r2SCAN calculations in VASP are used to find the biaxial strain in the (001) plane at which TaNbO5 (P2/m) has a density of 4.67 g/cm³, to within 0.02 g/cm³. Runs are limited to -2.4, -1.2, 0, +1.2 and +2.4 %.

First run at 0 %: 4.87 g/cm³. The value so far is too high. Since stretching a crystal usually lowers its density, the next setting is +1.2 %, which gives 4.78 g/cm³. The last two points put the target near +2.7 % on a straight line. Run at +2.4 %, the nearest available, gives 4.66 g/cm³. This is within the tolerance, so the search ends.